We look for the strain along [100] under uniaxial stress that brings the density of RuB4 (Pnnm) to 5.86 g/cm³, within 0.01 g/cm³, using PET-OMAD-S calculations in UPET. We can compute the crystal only at -2.4, -1.2, 0, +1.2 and +2.4 %.

The first run, at -2.4 %, gives 5.97 g/cm³.

The current value is too high. It is known that stretching a crystal usually lowers its density, so the search shifts to -1.2 % and finds 5.95 g/cm³.

The last step went the right way but not far enough, so we move on to +1.2 %. It gives 5.89 g/cm³.

A straight line through the last two runs reaches the target at about +2.4 %. The nearest available setting is +2.4 %, and it gives 5.86 g/cm³.

The value falls inside the tolerance around the target, which ends the search after four runs.